## Matching a target effective electron mass within a set of crystals of four elements

Our target is an effective electron mass of 0.48 mₑ, within 0.02 mₑ, among 14 crystals of four elements. Candidates are calculated one at a time with PBEsol in VASP 6.6.1. Each candidate's band gap is already available from earlier calculations, and we list these values here.

| candidate | band gap (eV) |
|---|---|
| LiSbSeO (R3m) | 1.269 |
| AlIn7AsP7 (Pm) | 0.581 |
| Cd5SnSe4S2 (P3m1) | 0.600 |
| Ga4InAs2P3 (P1) | 0.973 |
| Mg3ZnSeS3 (Pm) | 2.539 |
| LuY2ScO6 (I-42m) | 1.671 |
| K2Al2Sb2O7 (P-3m1) | 3.383 |
| LaLuAl2O6 (P4/mmm) | 3.156 |
| ScAlGa2N4 (P-42m) | 2.521 |
| HfAl2PbO6 (P4/mmm) | 2.179 |
| Na2Mg2SbAs (Pccm) | 1.033 |
| Li2BeSiO4 (C222_1) | 5.653 |
| Zn2BeSeS2 (I-4m2) | 2.321 |
| Sr2TaGaO6 (P4/mcc) | 3.201 |

Among crystals of four elements, a larger band gap has mostly gone together with a larger effective electron mass in earlier results. This trend guides which candidate we try next. For LiSbSeO, the first candidate, we obtain 0.37 mₑ. The result falls short of the target, which points to a larger band gap. We therefore take HfAl2PbO6 (2.179 eV) and obtain 0.48 mₑ. This is within the tolerance of the target value, so this crystal is the one we were looking for, found after two runs.